Screening crystals that contain phosphorus for a chosen band gap

Goal: among 11 crystals that contain phosphorus, a crystal with a band gap of 2.38 eV (within 0.05 eV). Each candidate was run singly with PBE0 in VASP 6.6.1. Before these runs, the structures had been relaxed using r2SCAN.

The table gives the known mean atomic mass of every candidate.

| candidate | structure | mean atomic mass (u) |
|---|---|---|
| Ga2AsP | Pmn2_1 | 61.3 |
| Ga5As3P2 | Imm2 | 63.5 |
| AlIn5P6 | Cm | 65.6 |
| In3AsP2 | Pmm2 | 80.2 |
| AlIn4Sb3P2 | Imm2 | 91.3 |
| AlGaInSb2P | C222_1 | 81.0 |
| Al5InP4N2 | Pm | 33.5 |
| AlGa7In4As6P6 | P1 | 67.1 |
| ScAl2GaP4 | Pm | 36.6 |
| GaB2SbP2 | P3m1 | 45.8 |
| AlGa2In3Sb4P2 | C2 | 88.3 |

For crystals that contain phosphorus, earlier results showed mean atomic mass and band gap moving in opposite directions: where the mean atomic mass was higher, the band gap was mostly smaller. The candidates were chosen accordingly.

A first calculation on ScAl2GaP4 gave a band gap of 2.99 eV.

Since the value was too high, the next candidate needed a higher mean atomic mass. Ga2AsP, at 61.3 u, was run and gave 2.62 eV.

Fitting a straight line to the last two results pointed to a mean atomic mass of about 77.3 u. Next was In3AsP2, with 80.2 u, the nearest available. Result: 1.65 eV.

Linear estimate from the last two results: target at a mean atomic mass of about 66.0 u. Closest remaining candidate was AlIn5P6 (65.6 u). Result: 2.36 eV.

The value fell within the tolerance, so the search ended with this crystal.